We are looking for a shear modulus of 34.5 GPa, within 2.0 GPa, among 13 crystals of space group Cm that contain tin. The shear modulus is calculated for one crystal at a time, with SevenNet-l3i5 in SevenNet 0.13.0. Here is the volume per atom of each candidate, taken from earlier calculations.

| candidate | volume per atom (Å³) |
|---|---|
| Si5Ge2SnC4 | 14.57 |
| GeSn2C | 22.15 |
| Ge9Sn2C | 23.31 |
| Si2GeSn5 | 29.91 |
| Mg2TiSn3O10 | 13.07 |
| Ni3AgSn2Sb | 17.71 |
| Hf2Sn2SeS7 | 24.45 |
| Mg2GeSnO6 | 12.24 |
| Si7Ge2Sn2C | 21.03 |
| Mg2SiSnO6 | 12.12 |
| Ge13Sn | 24.49 |
| Ga2Pd3Sn2 | 19.40 |
| Mg2Ti3SnO10 | 12.15 |

For crystals of space group Cm that contain tin, earlier results show the volume per atom and the shear modulus mostly moving in opposite directions, so a larger volume per atom suggests a lower shear modulus. That guides our choice.

1. First up is Ga2Pd3Sn2, with a result of 15.7 GPa.
2. This is too low, so a crystal with a smaller volume per atom is chosen next: Mg2TiSn3O10, with a volume per atom of 13.07 Å³. It gives 57.5 GPa.
3. From the last two results, a straight line points to a volume per atom of about 16.55 Å³. Among those left, Ni3AgSn2Sb is closest with 17.71 Å³. The calculation gives 30.0 GPa.
4. Since the result is too low, Si5Ge2SnC4 comes next. Its volume per atom of 14.57 Å³ is smaller. The calculation gives 54.3 GPa.

The search ends without finding a suitable crystal. By our rule and the values computed so far, the volume per atom should lie between 14.57 Å³ and 17.71 Å³, yet none of the remaining candidates falls there. The closest result was for Ni3AgSn2Sb, which gave 30.0 GPa.